**Memo: volume per atom requirement and candidate selection among crystals of space group C2/m**

To find which of 14 crystals of space group C2/m reaches a volume per atom of 12.35 Å³ (within 0.60 Å³), candidates were run one by one with PBEsol in VASP.

Listed below is the mean atomic mass of each candidate, known in advance.

```
candidate    mean atomic mass (u)
VMoSi4                      43.21
Hf4TiO10                    61.45
Ta2Nb5P7                    74.52
FeCuB8                      20.59
AlGaCu2O4                   35.97
Li2CrCoO4                   23.60
MnFe3Ni8                    57.67
Y2ScAlGa4N8                 40.04
Ti3Al2Ga                    44.55
WSe3                       105.19
Li3Co2AuO6                  35.97
Ru3OsAs8                    91.07
Ge3Te2Se                    92.01
Nb6C5                       56.14
```

Among crystals of space group C2/m, a higher mean atomic mass has mostly gone with a larger volume per atom in earlier results, and the search uses this as a guide.

Starting with FeCuB8 gives a volume per atom of 7.70 Å³. Since the result falls short, Ti3Al2Ga is chosen for its higher mean atomic mass of 44.55 u. Result: 15.52 Å³. Next, Li2CrCoO4, picked for its lower mean atomic mass of 23.60 u because the last value was too high. It returns 8.19 Å³. That is too low, so a crystal with a higher mean atomic mass is next: VMoSi4, with a mean atomic mass of 43.21 u. It gives 12.92 Å³. The crystal meets the requirement, so no further candidates are checked. Total: four runs.